Our goal was a density of 6.79 g/cm³, within 0.01 g/cm³, for RuSO (Pmn2_1). The question was which biaxial strain in the (001) plane gave this, and we found out by calculation with PBEsol in VASP. We restricted ourselves to -1.6, -0.8, 0, +0.8 and +1.6 %, because no calculations could be carried out at any other setting.

The first run, at 0 %, gave 6.92 g/cm³. At this point the value was too high. We knew that stretching a crystal usually lowers its density, so we chose +0.8 % as the next setting, on the side that this pointed to. It gave 6.86 g/cm³. The last two runs defined a straight line, which met the target at about +1.73 %. We chose +1.6 % as the nearest setting, and it gave 6.79 g/cm³. That result fell within the tolerance of the target, and we ended the search after three runs.